We want to find the biaxial strain in the (010) plane at which NiPd2PtSi4 (Pm) has an in-plane stress of 2.3 GPa, give or take 0.4 GPa. To get there, we run PBEsol in VASP 6.6.1. We can only run it at -2, -1, +1 and +2 %, so those are the settings to pick from.

The first run, at -2 %, gives -3.9 GPa. So far the result is too low. The physics helps here: more stretching needs more tensile stress. Following that, we pick -1 %, which comes out at -1.9 GPa. The linear estimate from the last two runs puts the target at about +1.1 %. At +1 %, the nearest option, we get 2.0 GPa. That lands inside the tolerance around the target of 2.3 GPa, so we stop.

For reference, this is the full list of runs, kept in the order we ran them.

```
strain (%)  in-plane stress (GPa)
-2                           -3.9
-1                           -1.9
1                             2.0
```